We look for a crystal among 16 films with (001) faces with a surface energy of 2.3 J/m². A result within 0.1 J/m² counts. Each candidate is calculated on its own with rigid-ion Morse in LAMMPS 22 Jul 2025.

The table below lists the mean nearest-neighbour distance of each candidate. These values come from earlier calculations.

| candidate | crystal structure | film | mean nearest-neighbour distance (Å) |
|---|---|---|---|
| Si2SnO6(001) | C2/c | 5.1 Å | 1.653 |
| CoO(001) | rock salt | 16.7 Å | 2.119 |
| TiGeO4(001) | P-42_1m | 11.8 Å | 1.849 |
| SnO2(001) | Pa-3 | 10.3 Å | 2.016 |
| Mg3Zn2O5(001) | Immm | 15.0 Å | 2.067 |
| MgGeO3(001) | C2/m | 11.5 Å | 1.760 |
| BaGeO3(001) | P2_12_12_1 | 12.8 Å | 1.894 |
| Li2O(001) | Pnma | 5.8 Å | 1.935 |
| SiO2(001) | rutile | 4.0 Å | 1.587 |
| ZrGeO4(001) | I4_1/a | 8.0 Å | 1.806 |
| Ba2SnO4(001) | I4/mmm | 13.3 Å | 2.269 |
| SrMgO2(001) | Pnma | 16.3 Å | 2.131 |
| SrZrO3(001) | Pnma | 8.7 Å | 2.152 |
| NiO(001) | rock salt | 6.3 Å | 2.088 |
| ZrTiO4(001) | C2/m | 21.7 Å | 1.928 |
| LiAlO2(001) | P4_12_12 | 9.4 Å | 1.746 |

For films with (001) faces, earlier results show that the mean nearest-neighbour distance and the surface energy mostly move in opposite ways. So a larger mean nearest-neighbour distance points to a lower surface energy. I chose candidates with this in mind.

1. We start with Mg3Zn2O5(001). The result is 2.0 J/m².
2. The value is too low, so the next crystal needs a smaller mean nearest-neighbour distance. We try SnO2(001) (2.016 Å) and get 2.3 J/m².

This is within the tolerance of the target. So this is the crystal we were looking for.